## Which of the crystals that contain magnesium reaches the target Young's modulus

Using PET-OMat-S in UPET 0.3.1, we calculate the Young's modulus of 9 crystals that contain magnesium one by one until one reaches 37 GPa within 3 GPa. Each candidate already has a calculated mean nearest-neighbour distance, shown in the table.

```
candidate    structure  mean nearest-neighbour distance (Å)
MgCdWGeO6           R3                               2.0005
NaMgSb          P4/nmm                               3.0078
MgCd3SeS3         P3m1                               2.5482
SrMgGe           P-6m2                               2.9593
MgMn6Al3As3      P-6m2                               2.5594
Mg2Cu2SnSb       P-4m2                               2.6939
MgTe         rock salt                               2.9861
MgMnO2            P3m1                               2.0229
Li2Mg2BiAs        P4mm                               2.7354
```

The search draws on earlier results for crystals that contain magnesium, in which the Young's modulus is mostly lower where the mean nearest-neighbour distance is larger.

For MgCdWGeO6, the first candidate, we obtain a Young's modulus of 113 GPa.

The result exceeds the target. We therefore pick Li2Mg2BiAs, whose mean nearest-neighbour distance is larger at 2.7354 Å, and obtain 61 GPa.

Since the value lies above the target, we choose a larger mean nearest-neighbour distance and calculate SrMgGe (2.9593 Å), which gives 45 GPa.

Too high. The next candidate, NaMgSb, has a larger mean nearest-neighbour distance (3.0078 Å) and yields 36 GPa.

It is the crystal the search is after, so no further candidate is checked.